At which share of Al replaced by Ga does the longitudinal speed of sound of AlAgS2 (P3m1) come to 4.74 km/s, within 0.04 km/s? Calculations with PET-OMAD-S, run in UPET 0.3.1, are used to settle this. No runs can be made between the listed settings, which are 0, 33.3, 66.7 and 100 %.

At 33.3 %, the starting point, the result is 5.04 km/s. As the result is too high and the direction of change is not yet known, the workflow tries 100 % next and obtains 4.24 km/s. A straight line through the last two runs reaches the target at about 58 %. The nearest available setting is 66.7 %, which gives 4.76 km/s. The value is close enough to the target, and the workflow ends the search at this point.

The table below lists every run described above, in the order in which it was made.

| share replaced (%) | longitudinal speed of sound (km/s) |
|---|---|
| 33.3 | 5.04 |
| 100 | 4.24 |
| 66.7 | 4.76 |